# Choosing the pressure that gives LaCo5 (P6/mmm) a wanted lattice parameter a

The question here is at which pressure the lattice parameter a of LaCo5 (P6/mmm) reaches 4.890 Å, within 0.007 Å, and we answer it with PBEsol calculations in VASP 6.6.1. What we have to work with is a fixed set of settings, namely 0, 3, 6, 9 and 12 GPa.

We start at 0 GPa, which gives 4.927 Å. The value so far is too high, and since pressure usually shortens the lattice parameters, the next setting to try is 3 GPa, which gives 4.887 Å. That result is within the tolerance, and the search ends. Exactly 4.890 Å would come at about 2.77 GPa, interpolating between the runs.